Find the biaxial strain in the (001) plane for which the volume per atom of RhBi2 (P2_1/c) equals 24.76 Å³, within 0.08 Å³. The calculations use PBEsol and run in VASP 6.6.1. The runs can be done at -3, -1.5, 0, +1.5 and +3 %. No other settings are possible.

The first setting is +1.5 %. The value there is 24.61 Å³. The value so far is too low. We know that stretching a crystal usually gives it more volume. So the next setting is +3 %, on the side this points to. It gives 25.01 Å³. The settings +1.5 % and +3 % are neighbours. The target 24.76 Å³ lies between their results, but neither result is within the tolerance. The closest is +1.5 %, with 24.61 Å³. A straight line between the two results reaches the target at about +2.1 %.